We determine the strain along [001] under uniaxial stress for which the band gap of BaO2 (I4/mmm) equals 3.67 eV within 0.01 eV, and we do so by running TASK calculations in GPAW. We first relax all structures with HSE06 and then carry out the calculations on them. Only the settings -3, -2, -1 and 0 % are open to us for calculations.

We begin with a run at 0 %, which gives 3.75 eV. I start at one end of the range, and the result is too high. This leaves settings on one side only. With −1 %, the value becomes 3.71 eV. Drawing a straight line through the last two results, we place the target at about −2.0 %. At −2 %, the nearest setting we can use, the result is 3.67 eV. This meets the target of 3.67 eV within the tolerance, and the search finishes after three runs.